Which of the crystals with the rock-salt structure has the bulk modulus we are after?

Out of 10 crystals with the rock-salt structure, which one comes to a bulk modulus of 38 GPa, within 8 GPa? We check the candidates one after another with PET-OMat-S in UPET. The mean nearest-neighbour distance of every candidate is known from previous calculations. Here they are:

| candidate | mean nearest-neighbour distance (Å) |
|---|---|
| ZrAs | 2.74 |
| CrTe | 2.86 |
| LaS | 2.94 |
| PbSb | 3.18 |
| CrC | 2.03 |
| ZrN | 2.30 |
| YSe | 2.88 |
| AlTe | 2.93 |
| GeTe | 3.00 |
| NbP | 2.55 |

Past results for crystals with the rock-salt structure point the way, since a larger mean nearest-neighbour distance in these crystals has mostly come with a lower bulk modulus.

Our first calculation, for ZrN, gives 239 GPa. The value lies above the target. A crystal with a larger mean nearest-neighbour distance should help, so GeTe (3.00 Å) is next, giving 36 GPa. This crystal fits the target of 38 GPa, and the search ends here.